Selection among crystals of two elements by Fermi velocity

The task is to find which of 13 crystals of two elements has a Fermi velocity of 10.2 ×10⁵ m/s, within 0.3 ×10⁵ m/s. The Fermi velocity is calculated for one candidate at a time with PBE in GPAW 26.7.0. The calculations used structures previously relaxed with PBE+D3(BJ). Known values of the mean atomic mass are available for all candidates and are given in the following table.

```
candidate          mean atomic mass (u)
PtSn2 (P-3m1)                       144
TiSe2 (CdI2 type)                    69
PtPb2 (P-3m1)                       203
TaS2 (CdI2 type)                     82
CrN (I4/mmm)                         33
TiN (I4/mmm)                         31
PtAs2 (P-3m1)                       115
HgS (rock salt)                     116
HgS (NiAs type)                     116
MoN (I4/mmm)                         55
WS3 (ReO3 type)                      70
TaS2 (R3m)                           82
PtSb2 (P-3m1)                       146
```

Earlier results for crystals of two elements show that those with a higher mean atomic mass mostly have a higher Fermi velocity. This guides the choice of candidates. The first candidate is MoN, with a calculated Fermi velocity of 4.6 ×10⁵ m/s. Since the value falls short of the target, the search moves to a higher mean atomic mass and takes PtSn2 (144 u). Its result is 9.5 ×10⁵ m/s. The last two results, taken on a straight line, reach the target at a mean atomic mass of approximately 157 u. The candidate closest to this value is PtSb2 (146 u), for which the result is 10.0 ×10⁵ m/s. With this result the target of 10.2 ×10⁵ m/s is met within the tolerance, and the search among the crystals ends here.